The aim here is to find the pressure at which Pb6SeS5 (C2/m) has a lattice parameter a of 18.417 Å, within 0.020 Å, using r2SCAN calculations in VASP. The workflow supports runs at the following settings only: 0, 1, 2 and 4 GPa.

The search begins with a run at 4 GPa. The result is 18.144 Å. Because pressure usually shortens the lattice parameters and the current value is too low, the workflow selects 2 GPa as the next setting. It returns 18.320 Å.

A linear estimate from the last two results puts the target at roughly 0.9 GPa, so the next run is at 1 GPa. It gives 18.418 Å. The result is close enough to 18.417 Å, and the search stops here after three runs.

For reference, the runs are tabulated below in the sequence in which they were made.

| pressure (GPa) | a (Å) |
|---|---|
| 4 | 18.144 |
| 2 | 18.320 |
| 1 | 18.418 |